The goal is to find the biaxial strain in the (001) plane that brings the minimum direct gap of CdGeP2 (I-42d) to 1.306 eV, with a tolerance of 0.020 eV. Each run is an HSE06 calculation in VASP. In this exercise, calculations are limited to 0, +1.5, +3 and +4.5 %.

The first run, at 0 %, gives 1.723 eV.

Our first run sat at the end of the range of settings, and its value came out too high. Only settings on one side remain, so we try +3 % next, which gives 1.452 eV.

The linear estimate from the last two runs is about +4.6 %. Of the available settings, +4.5 % is nearest. It gives 1.316 eV.

The result is within the tolerance, and the search is finished after three runs.